### Finding the pressure for a target density in In2NiCu2Ag (P-6m2)

Calculations with PBE in Quantum ESPRESSO are used to find a suitable pressure for In2NiCu2Ag (P-6m2). The target is a density of 9.27 g/cm³. The tolerance is 0.02 g/cm³. Calculations are restricted to the settings 0, 1.5, 3 and 4.5 GPa.

The search starts at 0 GPa. The result is 8.90 g/cm³. The value so far is too low. Since pressure raises the density, the next setting is taken from the side this points to. That setting is 1.5 GPa. It gives 9.02 g/cm³. A straight line through the last two runs reaches the target at about 4.6 GPa. The nearest available setting is 4.5 GPa. The run at 4.5 GPa gives 9.26 g/cm³. The result matches the target of 9.27 g/cm³ within the tolerance. No further runs are needed.